Which pressure gives Si3Sn3P8 (P-6) a lattice parameter c of 3.8541 Å? We accept results within 0.0020 Å. The calculations use UPET 0.3.1 with PET-OMat-S. The available settings are 0, 0.5, 1, 1.5 and 2 GPa. Runs at any other setting are not possible.

We begin with 0 GPa and obtain 3.8784 Å.

With the value too high, and knowing that pressure usually shortens the lattice parameters, we choose 0.5 GPa. This run gives 3.8657 Å.

We draw a straight line through the last two results. It meets the target near 0.96 GPa. We run at 1 GPa, the closest setting, and get 3.8531 Å.

That is within the tolerance, so the search stops here.